# Finding a target density of states near the Fermi level within crystals of space group R-3m that contain nickel

Using PBE in FLEUR MaX-R8.1, I calculate the density of states near the Fermi level of 12 crystals of space group R-3m that contain nickel one at a time until one gives 0.75 states/eV per atom within 0.04 states/eV per atom. I used structures that had been relaxed beforehand with PBEsol. I already have the mean atomic mass for every candidate, as listed here.

```json
[
  {"candidate": "Mg2GaNi3", "mean atomic mass (u)": 49.07},
  {"candidate": "NiAu", "mean atomic mass (u)": 127.83},
  {"candidate": "NiCu", "mean atomic mass (u)": 61.12},
  {"candidate": "Al3Co2Ni2", "mean atomic mass (u)": 45.17},
  {"candidate": "CoNiO2", "mean atomic mass (u)": 37.41},
  {"candidate": "ZnNi", "mean atomic mass (u)": 62.04},
  {"candidate": "NiRh", "mean atomic mass (u)": 80.80},
  {"candidate": "Mg2Ni3P", "mean atomic mass (u)": 42.61},
  {"candidate": "HfNiSi4", "mean atomic mass (u)": 58.25},
  {"candidate": "NiW", "mean atomic mass (u)": 121.27},
  {"candidate": "CoNi2Ru", "mean atomic mass (u)": 69.35},
  {"candidate": "CoNiMo2Si2", "mean atomic mass (u)": 60.95}
]
```

I chose candidates with this in mind: among crystals of space group R-3m that contain nickel, earlier results show that the density of states near the Fermi level is mostly higher where the mean atomic mass is higher.

For CoNiMo2Si2, the first candidate, I get 0.66 states/eV per atom.

The last result falls short, so I turn to CoNi2Ru, whose mean atomic mass of 69.35 u is higher. This gives 1.34 states/eV per atom.

Drawing a straight line through the last two results, I expect the target at a mean atomic mass of about 62.06 u. ZnNi, with 62.04 u, is nearest and gives 0.72 states/eV per atom.

It matches the target of 0.75 states/eV per atom, so the search ends with this crystal.